Candidates for a target minimum optical phonon frequency among crystals of four elements

The task is to find which of 12 crystals of four elements has a minimum optical phonon frequency of 44.4 cm⁻¹, within 4.0 cm⁻¹. Single-candidate runs with PET-OMat-S in UPET are used. For each candidate, the bulk modulus from earlier calculations is as follows.

```
candidate             bulk modulus (GPa)
AlGa6P4N3 (R3m)                       93
GaIn4Bi2P3 (Imm2)                     44
Al2InSbP2 (I-4m2)                     61
ScCrInC (P-6m2)                       94
Pb4TeSeS2 (P3m1)                      30
MnNiPdPt (Pmmm)                      155
TiNb2CN2 (I4/mmm)                    258
Al6Cu3PtRu2 (P4/mmm)                 150
CeCo2GeSn (I4mm)                      95
CoCuSiGe (Pmc2_1)                    134
PdIrSiGe (Pm)                        159
AlGa5Sb3As3 (R3)                      49
```

In earlier results for crystals of four elements, bulk modulus and minimum optical phonon frequency mostly rise together, with a higher bulk modulus corresponding to a higher minimum optical phonon frequency. Candidates are chosen accordingly. PdIrSiGe is taken first. Result: 81.8 cm⁻¹. Above target, so the next choice is CeCo2GeSn, with a lower bulk modulus of 95 GPa. It yields 92.9 cm⁻¹. Contrary to the rule, CeCo2GeSn lies further from the target than the previous candidate, so the bulk modulus does not determine the result alone. Since the result exceeds the target, the search turns to Pb4TeSeS2, whose bulk modulus is lower, at 30 GPa. Its result is 22.5 cm⁻¹. A straight line through the previous two results gives a bulk modulus of about 50 GPa for the target. Next is AlGa5Sb3As3 (49 GPa), the nearest remaining, with 46.2 cm⁻¹. This is within the tolerance of the target, so this crystal is the one sought.